For MgPbS2 (P3m1), the mean nearest-neighbour distance depends on the pressure. We look for the setting that gives 2.5083 Å, within 0.0060 Å, using AM05 in SIESTA. Runs can only be made at 0, 2, 4 and 8 GPa.

A first calculation at 2 GPa gives 2.5392 Å. Here the result is too high. Since pressure usually brings the atoms closer together, we can tell where to look rather than guess. The next run uses 8 GPa, and it yields 2.4575 Å. Drawing a straight line through the last two results, we expect the target near 4.3 GPa. We run at 4 GPa, the closest setting available, and obtain 2.5077 Å. We are now within the tolerance, and the search is complete.